### GeAsSe (single layer): setting electron affinity by biaxial strain in its plane

Search over biaxial strain in its plane for GeAsSe (single layer). Target electron affinity: 3.96 eV ± 0.01 eV. Method PBEsol, program GPAW 26.7.0. The grid of settings is fixed at 0, +1, +2 and +3 %, so every run has to use one of these.

The starting run, at 0 %, yields 3.78 eV. Starting at an end of the range gave a value that was too low. That leaves settings on one side only. The next run uses +1 % and gives 3.85 eV. A straight line through the last two runs reaches the target near +2.6 %. Nearest available setting +3 % gives 4.07 eV. Drawing a line through the last two results gives about +2.0 %. At +2 % the result is 3.96 eV. Close enough to the target of 3.96 eV. Search finished.

For reference, the full sequence of runs is collected in the following table.

| strain (%) | electron affinity (eV) |
|---|---|
| 0 | 3.78 |
| 1 | 3.85 |
| 3 | 4.07 |
| 2 | 3.96 |